The minimum direct gap of Zn3SeS2 (P6_3mc) should come to 1.560 eV, within 0.020 eV. Runs with PBEsol in GPAW search for the pressure that gives it. Settings are limited to 0, 2, 4, 6 and 8 GPa.

The search starts at 4 GPa, which gives 1.751 eV.

The result is too high. To find the direction, a second run is made at 6 GPa, which gives 1.834 eV.

From the last two runs, a straight line points to about -0.6 GPa. Running at the nearest setting, 0 GPa, gives 1.560 eV.

This is within tolerance of the target, so the search ends.